Which of the 10 crystals of space group Cmc2_1 reaches a band gap of 6.41 eV, within 0.20 eV? The candidates are calculated in turn with r2SCAN+D3(BJ), using GPAW 26.7.0.

The table below lists the candidates together with their mean atomic mass, which is already known.

```
candidate	mean atomic mass (u)
AlHO2	15.00
SiP	29.53
HgCl2	90.50
ScHO2	19.49
HgI2	151.46
HgBr2	120.13
ZrGeTe4	112.38
SiS	30.07
HCl	18.23
GaInS3	56.14
```

In earlier results for crystals of space group Cmc2_1, the mean atomic mass and the band gap mostly move in opposite directions: a higher mean atomic mass goes with a smaller band gap. This is used to select the next candidate. For HgCl2, taken first, the result is 3.05 eV. Too low. We move to a lower mean atomic mass and take AlHO2, whose mean atomic mass is 15.00 u. The result is 6.24 eV. This crystal is therefore the one that was sought, and the search ends here.